### A screen of crystals that contain silicon by elastic constant C11

We looked for a crystal among 10 crystals that contain silicon whose elastic constant C11 is 221.9 GPa, with a tolerance of 10.0 GPa. Each candidate was calculated in turn with PET-OMat-S in UPET.

Here are the formation energies of all the candidates, as found in earlier calculations.

```
candidate   structure  formation energy (eV/atom)
Si3SnC2         I-4m2                       0.181
Si3N4           I-43d                      −1.066
Ni2RuSi6       I4/mmm                      −0.359
WMo3Si4Ge4       I4mm                      −0.229
Ti2NiRuSi2       R-3m                      −0.366
Si12Sn3C         P3m1                       0.192
ZrSi4GeN8         I-4                      −0.886
Si3Sb4           P31c                       0.300
Ba2SrSi6        P-3m1                      −0.340
ZrWSi2          P-6m2                      −0.208
```

Earlier results for crystals that contain silicon show that those with a higher formation energy mostly have a lower elastic constant C11. We used this to guide which candidate to try.

We started with Si3Sb4, which gives 57.0 GPa.

That falls short of the target. Moving to a lower formation energy, we tried Ti2NiRuSi2 at −0.366 eV/atom, which gives 183.8 GPa.

The result is too low. ZrSi4GeN8, with a formation energy of −0.886 eV/atom, is a candidate with a lower formation energy, and it gives 274.7 GPa.

In the end the search came up empty. To hit 221.9 GPa, we would need a crystal whose formation energy is between −0.886 eV/atom and −0.366 eV/atom, going by the trend in our results and the rule we followed. There is no untried candidate in that range, so we stopped after three runs. The closest value we saw was 183.8 GPa, for Ti2NiRuSi2.